The search determines the biaxial strain in the (0001) plane at which the strain normal to the plane of CaIn2 (P6_3/mmc) reaches −1.185 % to within 0.100 %, using PBEsol calculations in GPAW. Results are available solely for -2.4, -1.2, +1.2 and +2.4 %.

The first run, at −2.4 %, gives 1.362 %. It is known that a crystal that is stretched in a plane usually gets thinner across it. As the value obtained so far is too high, +1.2 % is chosen next and yields −0.654 %. A straight line through the last two runs reaches the target at about +2.1 %, and the nearest available setting, +2.4 %, gives −1.169 %. As this lies within the tolerance, no further runs are needed. The search took three runs.